Which of 10 crystals of three elements has a density of 12.041 g/cm³, within 0.300 g/cm³? Candidates are calculated one after another with optB86b-vdW in VASP.

Known values of the mean atomic mass for all candidates are as follows.

| candidate | structure | mean atomic mass (u) |
|---|---|---|
| GePbAs2 | I-42d | 107.42 |
| Sc2Ge2Te5 | P-3m1 | 97.02 |
| B4AsP3 | Cm | 26.39 |
| TiSnBr6 | Fm-3m | 80.75 |
| Hf5NbC3 | P31m | 113.49 |
| Ti3NbSi8 | C222 | 38.43 |
| Ti3C2N | P-3m1 | 30.27 |
| ZrVW | Imma | 108.67 |
| GaAlN2 | R-3m | 31.18 |
| Ge3Se2S | P-3m1 | 67.98 |

Among crystals of three elements, a higher mean atomic mass has mostly been found together with a higher density in earlier calculations, and the search is guided accordingly.

For B4AsP3, the first candidate, the density comes out as 3.581 g/cm³.

The result is too low. Hf5NbC3, whose mean atomic mass is higher at 113.49 u, follows and gives 11.939 g/cm³.

This matches 12.041 g/cm³ within the tolerance, so the search is concluded with this crystal.